At which pressure does AsCl5 (C2/m) have a band gap of 1.24 eV, within 0.01 eV? To be answered by PBEsol+D3(BJ)+SOC calculations in GPAW 26.7.0. Input structures: relaxed with HSE06+D3. Runs are available only at 0, 0.5, 1, 1.5 and 2 GPa.

First run at 0 GPa gives 1.04 eV. Result of the first run is below the target. That run already sat at the limit of the range, so the search can only move one way. 0.5 GPa gives 1.12 eV. Right direction, not far enough. Next at 1 GPa: 1.17 eV. A line through the last two results gives about 1.70 GPa. Nearest setting is 1.5 GPa, result 1.21 eV. From a linear fit to the last two runs, target near 1.88 GPa. Closest setting 2 GPa gives 1.24 eV. That meets the tolerance. No further runs needed.